At what pressure does the minimum direct gap of Ga3InSe2S2 (P3m1) come to 1.69 eV, within 0.02 eV? To answer this, we ran calculations with HSE06@PBE in GPAW at a sequence of settings. The geometries entering these calculations come from an earlier relaxation with PBE+D3(BJ). The calculations could only be carried out at 0, 1.5, 3 and 6 GPa, so the answer has to be read from these settings.

Our starting point was 1.5 GPa, where the calculation gave 1.75 eV. The result lay too high. To learn which way to move, we ran a second calculation at 0 GPa, giving 1.70 eV. This lies within the tolerance, so the search ended here after two runs.